Calculations with PBEsol in GPAW determine at which strain along [0001] under uniaxial stress the density of SiC (P3m1) comes to 3.23 g/cm³ within 0.01 g/cm³. The available settings are limited to -3.6, -2.4, -1.2 and 0 %.

The first run, at 0 %, gives 3.20 g/cm³. The current value is too low. Since stretching a crystal usually lowers its density, the next run uses -1.2 % and gives 3.23 g/cm³. This value is within the tolerance, which ends the search.